# Biaxial strain in the plane normal to [001] and the volume per atom of Be (hcp)

At which biaxial strain in the plane normal to [001] does the volume per atom of Be (hcp) reach 8.21 Å³, within 0.03 Å³? PBE calculations in the unnamed code are used to find out. Runs are available only at -3, -2.5, -1.5, -1, -0.5, 0, +0.5, +1, +1.5, +2, +2.5 and +3 %.

At +1.5 %, the starting point, the result is 8.14 Å³. The current value is too low, and stretching a crystal usually gives it more volume. This points to +3 % as the next setting. It gives 8.37 Å³. The last two results, joined by a straight line, point to about +1.96 %. We run the nearest available setting, +2 %, and obtain 8.21 Å³. The search is complete after three runs, since this value is within the tolerance.